## Films with (11-20) faces: search for a prescribed electron affinity

This section describes a search among 11 films with (11-20) faces for one whose electron affinity equals 2.80 eV, within 0.10 eV. Each candidate is calculated individually with HSEsol in VASP 6.6.1. Prior to these calculations, all structures were relaxed with PBEsol. The following table gives the band gap of each candidate, taken from previous calculations.

```
candidate,crystal structure,film,band gap (eV)
Bi4Te3(11-20),R-3m,8.9 Å,0.31
Hg2SeS(11-20),P3m1,6.4 Å,1.97
Al3InN4(11-20),P3m1,8.0 Å,2.51
CdHg2Te3(11-20),P3m1,9.2 Å,1.45
CdHgSeS(11-20),R3m,8.5 Å,1.82
GaAlSb2(11-20),R3m,8.7 Å,1.18
Al2InAsP2(11-20),P3m1,6.0 Å,1.07
Ba2SO(11-20),R-3m,6.2 Å,2.47
YSc2Cu3O6(11-20),–,"10 Å, Y at the surface",2.89
ZnHgSeS(11-20),P3m1,4.0 Å,3.06
Zn2TeSe(11-20),P3m1,4.1 Å,3.63
```

The selection of candidates is guided by earlier results for films with (11-20) faces, in which a larger band gap mostly goes with a smaller electron affinity. The first calculation is carried out for Hg2SeS(11-20) and yields an electron affinity of 4.28 eV. Being above the target, this result points to a crystal with a larger band gap. ZnHgSeS(11-20), whose band gap is 3.06 eV, gives 3.53 eV. Since the result exceeds the target, the next candidate should have a larger band gap. Zn2TeSe(11-20), at 3.63 eV, is selected and yields 2.79 eV. This is the crystal that was sought, and the search concludes here.